For BN (wurtzite), the strain along [11-20] under uniaxial stress is sought at which the band gap comes to 7.66 eV, with a tolerance of 0.01 eV. The runs are GLLB-SC calculations performed in GPAW 26.7.0. The calculations were performed on structures relaxed beforehand with PBE. Runs can be performed at -2.4, -1.6, -0.8 and 0 % and at no other settings.

The search begins at -2.4 %, where the value is 7.47 eV.

The search began at an extreme of the available settings. The value obtained there was too low, which leaves only settings on one side. Of these, -0.8 % is taken next and gives 7.66 eV. The result is within the tolerance, so the search is complete after two runs.